Matching a target effective electron mass within a set of crystals that contain cadmium

Which of 11 crystals that contain cadmium has an effective electron mass of 0.212 mₑ (tolerance 0.030 mₑ)? Candidates are evaluated sequentially with r2SCAN in GPAW 26.7.0. The minimum direct gap of the candidates, known from previous calculations, is listed below.

| candidate | structure | minimum direct gap (eV) |
|---|---|---|
| Cd6TeSeS4 | P3m1 | 0.30 |
| Cd4TeSeS2 | Cm | 0.88 |
| Zn4CdTe4Se | R3m | 0.82 |
| CaCdHg6S8 | P-42m | 0.61 |
| CaCdPF | P4/nmm | 1.61 |
| ZnCd2WN4 | Pc | 1.90 |
| CdPbSe2 | P6_3mc | 1.61 |
| HfCd4SnO8 | P2/m | 1.54 |
| CdSi2SnO6 | C2/c | 3.53 |
| ZnCd4HgTe6 | Pm | 0.88 |
| MgCdHgS3 | P3m1 | 1.20 |

Among crystals that contain cadmium, previous calculations indicate that those with a larger minimum direct gap mostly have a larger effective electron mass, which is used to select the next candidate.

Starting with CaCdHg6S8, the effective electron mass is 0.089 mₑ. The value falls short of the target. Cd4TeSeS2, whose minimum direct gap is larger at 0.88 eV, is calculated next. It gives 0.119 mₑ. The result is too low. Next is a crystal with a larger minimum direct gap: MgCdHgS3, with 1.20 eV. It gives 0.152 mₑ. From a linear fit to the last two results, the target corresponds to a minimum direct gap near 1.78 eV. ZnCd2WN4, at 1.90 eV, is calculated next: 0.741 mₑ. Assuming a straight line through the last two results, the target lies at a minimum direct gap of about 1.27 eV. HfCd4SnO8 (1.54 eV) is closest and yields 0.223 mₑ. This crystal meets the criterion. The search ends after five runs.